Setting pressure to reach a chosen lattice parameter a in Sr2Cl2O (Cmmm)

For Sr2Cl2O (Cmmm), the question is which pressure yields a lattice parameter a of 4.96 Å, within 0.01 Å. The answer is sought through revPBE calculations performed with SIESTA. The admissible settings are limited to 0, 1.5, 3 and 6 GPa.

The first run, at 0 GPa, gives 5.18 Å. At this stage the result is too high. It is known that pressure usually shortens the lattice parameters. The search therefore moves to 3 GPa, where the value is 5.04 Å.

The straight line through the previous two results meets the target at about 4.7 GPa. Taking the nearest available setting, 6 GPa, the value obtained is 4.95 Å. This lies within the tolerance, and the search ends here.

Table of all runs, listed in the order of execution:

\begin{tabular}{lr}
\hline
pressure (GPa) & a (Å) \\
\hline
0 & 5.18 \\
3 & 5.04 \\
6 & 4.95 \\
\hline
\end{tabular}